# Crystals of space group I4_1/a that contain oxygen: selection by mean nearest-neighbour distance

The aim was to find which of 9 crystals of space group I4_1/a that contain oxygen had a mean nearest-neighbour distance of 1.898 Å, within 0.010 Å. The mean nearest-neighbour distance was calculated with PBE in GPAW for one candidate at a time. The mean atomic mass of each candidate was already known and is listed in the following table.

| candidate | mean atomic mass (u) |
|---|---|
| HfSiO4 | 45 |
| LuVO4 | 48 |
| BaTeO4 | 55 |
| CaWO4 | 48 |
| SrMoO4 | 41 |
| ZrHfO4 | 56 |
| RbReO4 | 56 |
| SrWO4 | 56 |
| SnSiO4 | 35 |

For crystals of space group I4_1/a that contain oxygen, previous results indicated that the mean atomic mass and the mean nearest-neighbour distance mostly rose together, those with a higher mean atomic mass having a larger mean nearest-neighbour distance. This informed the selection.

ZrHfO4 was calculated first, and its mean nearest-neighbour distance was found to be 2.067 Å. As the value exceeded the target, the next candidate was SrMoO4, whose mean atomic mass was lower at 41 u. The result was 1.918 Å. The value lay above the target, so the search moved to a lower mean atomic mass. For SnSiO4, with 35 u, the calculation gave 1.747 Å. The search ended without a match. The results so far, together with the rule that guided the search, placed the mean atomic mass of the wanted crystal between 35 u and 41 u, but none of the untried candidates had a mean atomic mass in that range. The closest result was that of SrMoO4, at 1.918 Å.